Locating a prescribed electron affinity within a set of films with (010) faces

Out of 8 films with (010) faces, one is sought whose electron affinity equals 3.3 eV within 0.1 eV. The electron affinity is computed candidate by candidate with PBEsol in Quantum ESPRESSO 7.5.

The starting point is the band gap of each candidate, taken from earlier calculations. The table lists them.

```
candidate	crystal structure	film	band gap (eV)
ZnCd3Te4(010)	Cm	9.0 Å	1.74
BaS2(010)	C2/c	4.7 Å	1.88
AlBN2(010)	Cm	6.7 Å	2.06
Ga3SbAsP(010)	Cm	8.1 Å	0.86
Ga2In2SbAs3(010)	Cm	6.3 Å	0.18
SiO2(010)	Cc	13.1 Å	1.65
In2SbAs(010)	Cm	13.4 Å	0.52
GeSnTe2(010)	Cm	6.4 Å	0.24
```

Among films with (010) faces, a larger band gap mostly goes with a smaller value of the electron affinity, according to earlier results. The search uses this relation. The first candidate is In2SbAs(010). Its electron affinity comes out as 4.2 eV. Too high a value calls for a larger band gap. The candidate SiO2(010), with 1.65 eV, is calculated next and gives 4.9 eV. For SiO2(010), the value moved the wrong way. The band gap alone does not determine the result. Further candidates are examined. Since the result is too high, a candidate with a larger band gap is chosen. AlBN2(010) has a band gap of 2.06 eV and gives 2.9 eV. A linear estimate from the last two results places the target near a band gap of 1.98 eV. The closest remaining candidate is BaS2(010), at 1.88 eV. Its result is 3.3 eV. With this result the sought crystal is found. The search is complete.